# Search over pressure for a target volume per atom of NbSn2S6 (P-3m1)

Calculations (r2SCAN+rVV10, the unnamed code) are used to find at which pressure the volume per atom of NbSn2S6 (P-3m1) equals 21.837 Å³, to within 0.100 Å³. The available settings are limited to 0, 2, 4 and 6 GPa.

At 2 GPa, 20.738 Å³ is obtained.

The value so far is too low. Since pressure lowers the volume per atom, the next setting was taken on the side this indicates: 0 GPa, which gave 21.851 Å³.

The result lies within the tolerance of the target, so the search was ended after two runs.